### A target maximum atomic spin moment among crystals that contain niobium

Among 11 crystals that contain niobium, we search for one with a maximum atomic spin moment of 2.028 μB within 0.090 μB, calculating each candidate separately with LDA in FLEUR. Before these calculations, the structures were relaxed with a different method, PBEsol. Earlier calculations give the following values of density of states near the Fermi level for the candidates.

| candidate | DOS within 0.2 eV of the Fermi level (states/eV per atom) |
|---|---|
| TiNbO4 (P-4m2) | 0.8 |
| NbVSe4 (Cmmm) | 0.8 |
| NbRuO4 (Cmmm) | 0.7 |
| NbVO4 (Cmmm) | 0.6 |
| TaNbCrN3 (Imm2) | 0.6 |
| NbCoNiIr (Pmmm) | 0.9 |
| Nb2MnFe (P4/mmm) | 0.8 |
| NbFeSn2O6 (P4/mmm) | 0.3 |
| NbCrN2 (P4/mmm) | 0.5 |
| NbCrWN3 (Imm2) | 0.5 |
| TaNbCo4 (F-43m) | 1.5 |

The choice was guided by earlier results for crystals that contain niobium, among which those with a higher density of states near the Fermi level mostly have a smaller maximum atomic spin moment.

For the first candidate, NbVO4, the result is 1.281 μB. This is too low, so a crystal with a lower density of states near the Fermi level is next: NbFeSn2O6, whose density of states near the Fermi level is 0.3 states/eV per atom. It gives 2.130 μB. Since the value is too high, the next candidate is NbCrN2, with a higher density of states near the Fermi level of 0.5 states/eV per atom. Its result is 2.079 μB. This is within the tolerance, and the search ended after three runs with this crystal.